Pressure needed for a given mean nearest-neighbour distance in ZrTi2TaSi4 (Pmm2)

Calculations with PBEsol, run in VASP 6.6.1, were used to find the pressure that brings the mean nearest-neighbour distance of ZrTi2TaSi4 (Pmm2) to 2.5705 Å, allowing a deviation of 0.0020 Å. For this question the available runs cover 0, 3, 6, 9 and 12 GPa only.

A first calculation at 0 GPa returns 2.5877 Å. So far the result is too high. It is known that pressure usually brings the atoms closer together, so 3 GPa is the natural next step, and it gives 2.5805 Å.

By a linear estimate from the last two runs, the target should lie near 7.2 GPa. Using the closest available setting, 6 GPa, gives 2.5696 Å. This result lies within the tolerance, and the search ends.